## Al3Cu4PtRu4 (Cm): steering its strain normal to the plane with the biaxial strain in the (001) plane

For Al3Cu4PtRu4 (Cm), the goal is a strain normal to the plane of -1.24 %, with a tolerance of 0.30 %. The setting to vary is the biaxial strain in the (001) plane, and each run is a MACE-MPA-0 calculation in MACE. The available runs cover -2, -1, +1 and +2 % and nothing in between.

The search opens at -1 %, where the result is 1.19 %.

It is known that a crystal that is stretched in a plane usually gets thinner across it. With the current value too high, the search moves to +1 % and obtains -1.23 %.

The value meets the target of -1.24 % within the tolerance. The search is complete after two runs.